Calculations with r2SCAN in VASP were used to find the biaxial strain in the (0001) plane at which CaMg2Bi2 (P-3m1) has a minimum direct gap of 1.13 eV, within 0.01 eV. Only the settings -0.5, 0, +0.5 and +1 % can be computed.

The starting point was +1 %, which gave 0.99 eV.

The search began at an extreme setting. That run gave a value below the target. All remaining candidates therefore lie on one side. The next run, at 0 %, gives 1.13 eV. This meets the tolerance. In total, the search required two runs.